Out of 8 crystals of three elements, which one has a density of states at the Fermi level of 0.38 states/eV per atom (within 0.03 states/eV per atom)? To find out, we calculated the density of states at the Fermi level for the candidates one after the other, using MS2 in VASP 6.6.1. Before these calculations, the crystal structures had been relaxed with PBEsol.

For every candidate the mean atomic mass is already known, and we list it here.

```json
[
  {"candidate": "TaNbN2", "structure": "P-6m2", "mean atomic mass (u)": 75.5},
  {"candidate": "LiLa3In4", "structure": "I4mm", "mean atomic mass (u)": 110.4},
  {"candidate": "Na2AgN", "structure": "P4/mmm", "mean atomic mass (u)": 42.0},
  {"candidate": "LaCo2As2", "structure": "I4/mmm", "mean atomic mass (u)": 81.3},
  {"candidate": "AgHg2N", "structure": "P4/mmm", "mean atomic mass (u)": 130.8},
  {"candidate": "In2AgN", "structure": "P4/mmm", "mean atomic mass (u)": 87.9},
  {"candidate": "CaLa3In4", "structure": "I4mm", "mean atomic mass (u)": 114.5},
  {"candidate": "La3ScIn4", "structure": "I4mm", "mean atomic mass (u)": 115.1}
]
```

For crystals of three elements, a higher mean atomic mass usually goes along with a higher density of states at the Fermi level, based on earlier results. This helped us choose the next candidate.

First we calculated LiLa3In4: 0.84 states/eV per atom. This is higher than we want, so we went to TaNbN2, whose mean atomic mass of 75.5 u is lower. We get 0.18 states/eV per atom. Following a straight line through the last two points, the target should be at a mean atomic mass of roughly 86.1 u. In2AgN (87.9 u) is the closest remaining candidate, and it gives 0.38 states/eV per atom. Since this is within the tolerance of the target, we can stop here.